### Finding the shear strain between [1-100] and [11-20] at which HfSeS (P3m1) reaches a target mean nearest-neighbour distance

Task: find the shear strain between [1-100] and [11-20] that gave HfSeS (P3m1) a mean nearest-neighbour distance of 2.543 Å, to within 0.001 Å. The calculations were done with LDA in SIESTA. Only 0, +1.5, +3 and +4.5 % were open to calculation, so the answer had to be chosen from among these values.

The first run, at 0 %, gave 2.553 Å. With the first run at the end of the available range and its result too high, every remaining candidate lay on one side. We took +3 % next and obtained 2.543 Å. The value was within the tolerance of the target, which ended the search.